## Finding a crystal with a required formation energy among crystals that contain tungsten

We wish to identify which of 12 crystals that contain tungsten comes within 0.0300 eV/atom of a formation energy of -2.3561 eV/atom. Each candidate is calculated separately in VASP with r2SCAN. The table below lists the mean nearest-neighbour distance of each candidate, as known from earlier calculations.

```
candidate	mean nearest-neighbour distance (Å)
WMo (Ama2)	2.5957
WAs2 (P6_222)	2.7049
NbW6 (C2/m)	2.7349
W2Si3Ge (Pm)	2.5924
ZrW2 (cubic Laves)	2.8550
NbW3Si8 (Immm)	2.6221
WSiO5 (I4mm)	1.7127
TaW3 (Ama2)	2.6245
W3Mo5N8 (C2/m)	2.1587
HfW (CsCl type)	2.8748
TiNbW2Si4 (Pmm2)	2.5925
TaWSiC (R3m)	2.2719
```

Within crystals that contain tungsten, earlier results show that the formation energy is mostly higher when the mean nearest-neighbour distance is larger. This observation guides the choice that follows. The first candidate is NbW6, with a calculated formation energy of -0.0393 eV/atom. The result lies above the target. We therefore turn to W3Mo5N8, which has a smaller mean nearest-neighbour distance of 2.1587 Å, and obtain -0.4242 eV/atom. The result exceeds the target. Following the rule of thumb, we move to a smaller mean nearest-neighbour distance and calculate WSiO5, whose mean nearest-neighbour distance is 1.7127 Å. The result is -2.3499 eV/atom. This crystal therefore meets the target of -2.3561 eV/atom, and the search is complete. It took three runs.